The aim is to find the thickness of a film with (010) faces at which the density of states near the Fermi level of HfTa3 (Cmmm) reaches 1.44 states/eV per atom, within 0.02 states/eV per atom. Calculations with PBEsol in Quantum ESPRESSO are used to answer this. Because the runs were restricted to 4.7, 7.1, 9.5 and 11.8 Å, intermediate settings are not considered here.

The search begins at 9.5 Å, where the result is 1.54 states/eV per atom. With the result above the target and no direction yet known, a second run at 11.8 Å is needed. It gives 1.44 states/eV per atom. The result is close enough to the target value of 1.44 states/eV per atom, so the search ends after two runs.